### Searching crystals of three elements for a wanted volume per atom

The question here is which of 10 crystals of three elements reaches a volume per atom of 15.827 Å³, give or take 0.600 Å³. We calculated the volume per atom one candidate at a time, using PET-OMat-S in UPET.

For every candidate the mean atomic mass is already known, and we list it here.

```
candidate                  mean atomic mass (u)
NiPtGe2 (Pmn2_1)                           99.8
ZrRuAs (P-62m)                             89.1
GeSnPb2 (P3m1)                            151.4
Al3BP4 (Cm)                                27.0
Co2RuSi6 (P-3m1)                           43.0
GeSnSb2 (I-42d)                           108.7
Ti3WO8 (Immm)                              38.0
Al12CuIr3 (Pmm2)                           60.2
NaTaO3 (cubic perovskite)                  50.4
Si4Ge3Sn3 (Imm2)                           68.6
```

Earlier results for crystals of three elements show that those with a higher mean atomic mass mostly have a larger volume per atom. We used this to guide which candidate to try.

1. The first candidate is Co2RuSi6, and its volume per atom comes out as 13.632 Å³.
2. This is lower than we want, so we went to NaTaO3, whose mean atomic mass of 50.4 u is higher. We get 12.604 Å³.
3. The result for NaTaO3 is further from the target than before, which the rule of thumb did not predict. The mean atomic mass is only part of the story, and the search goes on. Since the result was below the target, I moved to a higher mean atomic mass and took Si4Ge3Sn3 (68.6 u). This gave 25.735 Å³.
4. Drawing a straight line through the two latest results, we expect the target near a mean atomic mass of 54.9 u. The closest remaining candidate is Al12CuIr3 at 60.2 u, which gives 15.633 Å³.

This crystal fits the target of 15.827 Å³, and the search ends after four runs.